We search 13 crystals of space group P-6 for a density of states near the Fermi level of 0.66 states/eV per atom, within 0.02 states/eV per atom, calculating one candidate at a time with PBE in FLEUR MaX-R8.1. Each crystal structure had been relaxed with PBEsol beforehand.

For every candidate, the mean atomic mass is known in advance:

| candidate | mean atomic mass (u) |
|---|---|
| Ta2RuN3 | 84 |
| Ni6As2P | 59 |
| TaReMoP3 | 93 |
| Ta2NbC3 | 82 |
| Ru6SiGe2 | 87 |
| TaNbMoP3 | 77 |
| Pt6SiGe2 | 149 |
| Ta2WN3 | 98 |
| Ti3Co3SiGe2 | 55 |
| Ni3Pd3Si2Ge | 69 |
| LiMgPt4 | 135 |
| Ta2NbP3 | 91 |
| ZrTaRuN3 | 69 |

The choice of candidate follows a pattern seen earlier for crystals of space group P-6. Where the mean atomic mass is higher, the density of states near the Fermi level is mostly lower.

The calculation for Ti3Co3SiGe2, the first candidate, gives 0.77 states/eV per atom.

To lower the result, we choose ZrTaRuN3, whose mean atomic mass of 69 u is higher. The calculation gives 0.59 states/eV per atom.

The result is below the target. We turn to Ni6As2P, whose mean atomic mass is lower at 59 u, and obtain 0.65 states/eV per atom.

With a value this close to the target of 0.66 states/eV per atom, this crystal is the answer, found after three runs.